The search covers 12 films with (10-10) faces, looking for a surface energy of 1.3 J/m² with a tolerance of 0.1 J/m². Each candidate is calculated separately with PBEsol in Quantum ESPRESSO 7.5.

Earlier calculations provide the mean nearest-neighbour distance of all candidates, as summarized below.

```
candidate	crystal structure	film	mean nearest-neighbour distance (Å)
Al3Cu(10-10)	P-3m1	9.7 Å	2.546
Nb6C5N(10-10)	P-31m	4.6 Å	2.065
MnPdTe2(10-10)	P-3m1	14.3 Å	2.743
CdTe(10-10)	wurtzite	7.9 Å	2.753
AlGa5N6(10-10)	P31m	9.5 Å	1.886
MnSe(10-10)	NiAs type	6.5 Å	2.572
CuAuSn2(10-10)	P-3m1	3.7 Å	2.611
CrPdSb2(10-10)	P-3m1	7.1 Å	2.673
Cd3TeSe2(10-10)	P6_3mc	7.6 Å	2.621
GaInCu2O4(10-10)	P-3m1	8.2 Å	1.886
NbCu(10-10)	NiAs type	13.8 Å	2.398
LiAuSn2(10-10)	P-3m1	3.8 Å	2.657
```

The choice is guided by earlier results for films with (10-10) faces: in these, a larger mean nearest-neighbour distance mostly comes with a lower surface energy.

For CdTe(10-10), the first candidate, the result is 0.2 J/m².

The value is too low, which points to a smaller mean nearest-neighbour distance. The next candidate, NbCu(10-10) at 2.398 Å, gives 1.3 J/m².

This crystal is the one sought, which ends the search after two runs.